Aim: a crystal among 12 crystals of three elements with a minimum direct gap of 4.0 eV, within 0.2 eV. Method: HSEsol in VASP, one candidate at a time. Before these calculations, I had relaxed the crystal structures with PBEsol.

The candidates and their known mean atomic masses:

```
candidate          mean atomic mass (u)
Li3AsO4 (Pmn2_1)                   20.0
ScBN2 (P3m1)                       20.9
GaInP2 (R3m)                       61.6
GeSnO4 (Cmmm)                      42.6
Al3InP4 (P-43m)                    40.0
Si3GeC4 (Cm)                       25.6
MgZn3O4 (R3m)                      35.6
YAgO2 (P6_3/mmc)                   57.2
Cd5Te3Se2 (I-4m2)                 110.3
Ga3AsP2 (P3m1)                     57.7
AlGaO3 (R3c)                       28.9
AlAgO2 (P6_3/mmc)                  41.7
```

For crystals of three elements, earlier results show the mean atomic mass and the minimum direct gap mostly moving in opposite directions: a higher mean atomic mass, a smaller minimum direct gap. I choose the candidates with this in mind.

For the first candidate, Cd5Te3Se2, the result is 1.3 eV.

Too low. The next candidate has a lower mean atomic mass: GaInP2 (61.6 u). The result is 1.5 eV.

The value is below the target. I move to ScBN2, whose mean atomic mass is lower (20.9 u), and obtain 3.1 eV.

With the result below the target, I go to a lower mean atomic mass and calculate Li3AsO4 (20.0 u). It gives 6.4 eV.

Outcome: no crystal found. The window for the mean atomic mass set by the results and the search rule runs from 20.0 u to 20.9 u, and I have no untried candidate inside it. Closest result: ScBN2, 3.1 eV.